## SiGe3 (P-4m2): finding the right pressure for a target lattice parameter c

Take SiGe3 (P-4m2). Which pressure gives it a lattice parameter c of 5.52 Å, to within 0.01 Å? We'll find out by running PET-OMat-S in UPET 0.3.1. The choices are 0, 2, 4, 6 and 8 GPa. Those are the only settings we can run.

The first run is at 2 GPa, and it gives 5.61 Å.

So far the value is too high. We know that pressure usually shortens the lattice parameters. So the next setting is 6 GPa. It gives 5.52 Å. This one is within the tolerance. So we are finished. It took two runs.